The aim is to identify the biaxial strain in the (0001) plane for which the density of WSeS (P-6m2) equals 9.123 g/cm³ to within 0.030 g/cm³. This is addressed by calculations with VASP at the PBE+D3(BJ) level. Runs can be carried out at -2.4, -1.2, 0, +1.2 and +2.4 % and at no other settings.

Starting at 0 %, the calculation yields 8.771 g/cm³. Because stretching a crystal usually lowers its density, and the current value is too low, the search was moved to −2.4 %. There, 9.125 g/cm³ was obtained. This result meets the target within the tolerance. The search was accordingly concluded, two runs having been made in all. An interpolation between the runs places the exact value of 9.123 g/cm³ at about −2.39 %.